## A target lattice parameter a for IrRu (WC type) and the share of Ru replaced by Fe that yields it

This search concerns IrRu (WC type). We want its lattice parameter a to come to 2.745 Å, within 0.001 Å, by choosing the share of Ru replaced by Fe. Each setting is calculated with CHGNet 0.3.0 in the chgnet package. Only a fixed set of settings is available. These are 0, 5.56, 8.33 and 12.5 %.

At 0 %, the first run gives 2.749 Å.

The first run sits at one end of the available settings. Its value is too high. Settings on one side remain to be tried. Next comes 5.56 %, with a result of 2.745 Å.

This result matches 2.745 Å within the tolerance. So the search is complete.